Finding a chosen maximum zone-centre phonon frequency without LO shift among crystals that contain gallium

Using UPET with PET-OMAD-S, the maximum zone-centre phonon frequency without LO shift is calculated for one of 10 crystals that contain gallium after another, until one comes within 20 cm⁻¹ of 244 cm⁻¹.

The mean nearest-neighbour distance of each candidate comes from earlier calculations and is collected in the following table.

| candidate | mean nearest-neighbour distance (Å) |
|---|---|
| GaAl3As4 (P-43m) | 2.46 |
| GaCuRu (I4mm) | 2.54 |
| Ga13Ge2 (R-3m) | 2.43 |
| Al2Ga3SbN6 (P3m1) | 1.95 |
| AlGa2Sb2P (P3m1) | 2.50 |
| AlGaO3 (R32) | 1.90 |
| GaIn3As2N2 (P-4m2) | 2.27 |
| AlGa2As3 (Cmc2_1) | 2.45 |
| CaLi3GaTe4 (P-43m) | 2.73 |
| Ga2InSb3 (I-4m2) | 2.68 |

For crystals that contain gallium, earlier results point to a simple pattern: the mean nearest-neighbour distance and the maximum zone-centre phonon frequency without LO shift tend to move in opposite directions. A larger mean nearest-neighbour distance mostly means a lower maximum zone-centre phonon frequency without LO shift, and the choice follows from that.

The search starts with Ga13Ge2, which gives 291 cm⁻¹. That is above the target. Next comes AlGa2Sb2P, with a larger mean nearest-neighbour distance of 2.50 Å, and it gives 339 cm⁻¹. With AlGa2Sb2P, the result went the wrong way. The mean nearest-neighbour distance alone does not decide the outcome, and the search carries on. To bring the value down, a crystal with a larger mean nearest-neighbour distance is needed. Ga2InSb3, with a mean nearest-neighbour distance of 2.68 Å, gives 206 cm⁻¹. A linear estimate from the last two results points to a mean nearest-neighbour distance of about 2.63 Å. GaCuRu, at 2.54 Å, is the nearest of those left, and its result is 231 cm⁻¹. That matches 244 cm⁻¹ within the tolerance, so this crystal is the one sought, found after four runs.